In5As3P2 (R3m): finding the biaxial strain in the (11-20) plane that gives a chosen mean nearest-neighbour distance

Which biaxial strain in the (11-20) plane brings the mean nearest-neighbour distance of In5As3P2 (R3m) to 2.5897 Å, within 0.0020 Å? Calculations with PBEsol, carried out in VASP, settle this. Calculations can be run only at the settings -1.5, -0.75, 0, +0.75 and +1.5 %.

A first calculation at 0 % gives 2.5824 Å. At this stage the value is too low. Because stretching a crystal usually moves its atoms apart, the search moves to +1.5 %. The result is 2.5976 Å.

By a linear estimate, the target lies at about +0.72 %. The closest setting we can use is +0.75 %, which gives 2.5898 Å. The tolerance is satisfied. The search therefore ends.